Locating a target band gap within a set of crystals of three elements

To find a crystal among 8 crystals of three elements with a band gap of 1.959 eV (within 0.090 eV), candidates were calculated one after another at the G0W0@r2SCAN level using VASP 6.6.1. The geometries were taken from earlier relaxations performed with r2SCAN. The following table lists the mean atomic mass, already known, for each of the candidates.

```
candidate,mean atomic mass (u)
Ga4AsP3 (R3m),55.84
Ga2AsP (Cm),61.34
Ti3GeO8 (Pmmm),28.69
Al3GaSb4 (P-43m),79.71
ZnSnO3 (R-3),46.42
NbBiO4 (P2/c),60.98
CuSbS2 (Pnma),62.36
TiGeO4 (F-43m),30.75
```

Earlier results for crystals of three elements show that those with a higher mean atomic mass mostly have a smaller band gap. This guides the choice among the candidates.

We began with CuSbS2, whose band gap comes out as 1.139 eV.

Being too low, this led us to a candidate with a lower mean atomic mass, namely Ga4AsP3 (55.84 u), for which the calculation gives 1.995 eV.

This crystal is therefore the one that was looked for, and the search ends after two runs.